### Which biaxial strain in the (010) plane gives the wanted density for Ga2O3 (C2/m)

This search looks for the biaxial strain in the (010) plane that gives Ga2O3 (C2/m) a density of 5.80 g/cm³. The tolerance is 0.01 g/cm³. Each run uses GFN1-xTB in tblite 0.8.0. Settings are fixed in advance. They are -3, -2, -1 and 0 %, and runs are possible at these only.

The search starts at 0 %. The result is 5.57 g/cm³. So far the result is too low. Since stretching a crystal usually lowers its density, the search moves to -1 %. That run gives 5.64 g/cm³. A straight line through the last two runs reaches the target at about -3.3 %. The nearest available setting is -3 %. It gives 5.80 g/cm³. That is close enough to 5.80 g/cm³. No further runs are needed.